# Finding the biaxial strain in the (010) plane that gives Mg2SiGeN4 (P2_1) the wanted strain normal to the plane

This section looks for the biaxial strain in the (010) plane that brings the strain normal to the plane of Mg2SiGeN4 (P2_1) to −0.668 % within 0.060 %. Each run is a PET-OMAD-S calculation in UPET. Runs can only be done at the following settings: -1, -0.5, +0.5 and +1 %.

The first run, at +0.5 %, gives −0.330 %.

A value that is too high has to be corrected, and because a crystal that is stretched in a plane usually gets thinner across it, the correction means going to +1 %. That run gives −0.652 %. That falls within the tolerance, so the search is finished.